The question for this entry: at which strain along [001] under uniaxial stress does the volume per atom of Y2Mn2O7 (Fd-3m) reach 10.864 Å³, within 0.007 Å³? We answer it with PBEsol calculations in Quantum ESPRESSO 7.5. Runs are possible only at -2.25, -1.5, -0.75 and 0 %.

At 0 % the result is 10.878 Å³.

The value so far is too high. Since stretching a crystal usually gives it more volume, the next setting to try is -1.5 %, which gives 10.809 Å³.

Since the results at -1.5 % and 0 % bracket the target, we pick -0.75 %, which lies between them, and get 10.844 Å³.

The search ends without a match. The target of 10.864 Å³ lies between the results for -0.75 % and 0 %, which are neighbouring settings, but neither result is within the tolerance. The closer one is 0 %, with 10.878 Å³. A straight line between the two results reaches the target at about -0.31 %.